## Searching films that contain chlorine for a given ionisation energy

Problem: which of the 9 films that contain chlorine has an ionisation energy of 5.56 eV, to within 0.06 eV? The ionisation energy is calculated with LDA in Quantum ESPRESSO 7.5, one candidate at a time. The crystal structures had previously been relaxed with PBEsol. The following table lists the band gap for each candidate, taken from earlier calculations.

| candidate | crystal structure | film | band gap (eV) |
|---|---|---|---|
| CsCl(110) | rock salt | 9.8 Å | 4.176 |
| Cd2PCl(11-20) | R3m | 8.6 Å | 0.917 |
| Ba2ICl3(001) | – | 9 Å, I at the surface | 4.126 |
| BaCl2(001) | – | 9 Å, Cl at the surface | 5.137 |
| AgCl(001) | – | 11 Å, Ag at the surface | 0.818 |
| CuCl(110) | zinc blende | 9.4 Å | 1.086 |
| Ba2BrCl3(001) | – | 9 Å, Br at the surface | 4.928 |
| Li5BrCl4(010) | Immm | 5.1 Å | 4.771 |
| Ba2Cl3F(001) | – | 9 Å, F at the surface | 4.820 |

We are guided by earlier results for films that contain chlorine: where the band gap is larger, the ionisation energy is mostly higher as well.

Starting with Li5BrCl4(010), the calculated ionisation energy is 6.51 eV. Above target, so the next candidate has a smaller band gap. This is Cd2PCl(11-20), at 0.917 eV, giving 5.59 eV. The result agrees with the target of 5.56 eV within the tolerance, so this is the crystal sought.